Question: at which strain along [110] under uniaxial stress does ZrC (rock salt) reach a phonon-limited resistivity at 300 K of 15.59 μΩ cm, to within 0.08 μΩ cm? The answer comes from PBEsol calculations run in the unnamed code. The available runs cover -1.5, 0, +1.5 and +3 %, and nothing in between or beyond.

The search begins at 0 %, with a result of 16.10 μΩ cm. That is too high, and one run doesn't show which way to go, so a second run follows at +1.5 %. It gives 16.73 μΩ cm. A straight line through the last two runs reaches the target at about -1.2 %. The nearest available setting is -1.5 %, which gives 15.59 μΩ cm. That result is within the tolerance, which ends the search.